The aim is to find, among 11 crystals of space group Pmm2, one with a formation energy of -1.820 eV/atom, to within 0.100 eV/atom. Candidates are calculated one after another with SevenNet-0+D3(BJ), using SevenNet. From previous calculations, the mean nearest-neighbour distances of the candidates are:

| candidate | mean nearest-neighbour distance (Å) |
|---|---|
| LaNbPb2O6 | 2.0951 |
| B2SbAs | 2.1436 |
| Al2SbAs | 2.5261 |
| In2SbAs | 2.7172 |
| Ba2ZrTiO6 | 2.1522 |
| Ga2SbAs | 2.5272 |
| Ga4SbAsP2 | 2.4074 |
| YAgSO | 2.3095 |
| Na2TaNbO6 | 2.0578 |
| HfTiN2Cl2 | 2.2022 |
| CaHf2PbO6 | 2.1163 |

Among crystals of space group Pmm2, a larger mean nearest-neighbour distance has mostly gone with a higher formation energy in earlier results. The search uses this to pick candidates.

We start with Al2SbAs. Its formation energy comes out as -0.253 eV/atom. The result is too high. We move to a crystal with a smaller mean nearest-neighbour distance, YAgSO (2.3095 Å), which gives -1.673 eV/atom. Too high, so a smaller mean nearest-neighbour distance is wanted next. HfTiN2Cl2, with 2.2022 Å, gives -1.817 eV/atom. The result is within the tolerance. This is the crystal we were searching for.